Target: a volume per atom of 18.14 Å³ for ScRh (CsCl type), within 0.10 Å³. Setting: share of Rh replaced by Au. Method: PBEsol in VASP 6.6.1. Calculations are available only at 0, 33.3, 66.7 and 100 %.

At 33.3 %, the result is 17.15 Å³. The result is too low. To find the direction, we run at 100 % and obtain 18.91 Å³.

A linear estimate from the last two runs gives about 71 %. We run at 66.7 %, the closest setting, and obtain 18.08 Å³. It matches the target of 18.14 Å³ within the tolerance. No further runs are needed.